A search over the pressure for a target minimum direct gap of ZrHfSnO6 (P3m1)

The aim is to find the pressure at which the minimum direct gap of ZrHfSnO6 (P3m1) equals 3.08 eV to within 0.01 eV. I use WC calculations carried out with FLEUR. For the crystal structures, I relied on a prior relaxation performed with PBE. I could only run calculations at 0, 5, 10 and 15 GPa, so the answer is restricted to these settings.

I start at 0 GPa and obtain 2.92 eV. My first result, obtained at one limit of the settings, was below the target. With only one direction left to explore, I ran 5 GPa next and obtained 3.00 eV. A straight line through the last two runs reaches the target at about 10.0 GPa. The nearest available setting is 10 GPa, which gives 3.08 eV. This matches the target of 3.08 eV within the tolerance, so I stopped the search after three runs.

Below, the runs appear in the order of their execution.

```
pressure (GPa),minimum direct gap (eV)
0,2.92
5,3.00
10,3.08
```